This report tracks a search: we vary the pressure for GaInAs2 (P-4m2) until its band gap reaches 1.03 eV within 0.03 eV, calculating with HSE06 in VASP 6.6.1. The crystal structures come from an earlier relaxation with PBEsol. At present the workflow accepts just the settings 0, 1.5, 3, 4.5 and 6 GPa.

We begin with a run at 4.5 GPa, which gives 1.14 eV. Since the value is too high and one point gives no direction, we make a second run at 3 GPa. It yields 1.01 eV. This lies within the tolerance, and the search closes after two runs. We interpolate between the runs and find that 1.03 eV exactly corresponds to about 3.23 GPa.